# Value of the biaxial strain in the (001) plane for a chosen Fermi velocity in Pt (fcc)

Calculations with PBEsol in VASP 6.6.1 are used to find the biaxial strain in the (001) plane that brings the Fermi velocity of Pt (fcc) to 4.322 ×10⁵ m/s, within 0.005 ×10⁵ m/s. Calculations are available only at the following settings: -0.8, 0, +0.8 and +1.6 %.

The first run, at 0 %, gives 4.371 ×10⁵ m/s. Since the value is too high and its trend unknown, a second run is made at +0.8 %. It yields 4.325 ×10⁵ m/s. With 4.325 ×10⁵ m/s at +0.8 %, the target of 4.322 ×10⁵ m/s is met after two runs.